Finding a crystal with a given band gap among crystals of three elements

Our task is to find, among 10 crystals of three elements, a crystal with a band gap of 4.43 eV, within 0.10 eV. Each candidate is calculated in turn with GLLB-SC, using GPAW. The geometries entering these calculations come from a prior relaxation with LDA. As a guide, the following table gives the known mean atomic mass of each candidate.

```
candidate,structure,mean atomic mass (u)
Zn6TeSe5,R3,76.23
ZrTiO4,I-4m2,33.85
Si3SnO8,C2/m,27.58
K2SiF6,Fm-3m,24.47
MgCdS2,P3m1,50.21
Zn3CdS4,P-43m,54.60
HfTiO4,I-4m2,48.39
SnPbO3,Amm2,74.78
Si5GeN8,Pm,23.22
CdSnO3,R-3,55.82
```

Among crystals of three elements, a higher mean atomic mass has mostly gone together with a smaller band gap in earlier results. We use this trend to decide which candidate to try next. The search opens with MgCdS2, whose calculated band gap is 3.79 eV. As the last result is too low, we pick HfTiO4, whose mean atomic mass of 48.39 u is lower, and find 4.53 eV. With 4.53 eV, HfTiO4 meets the target of 4.43 eV, after two runs in all.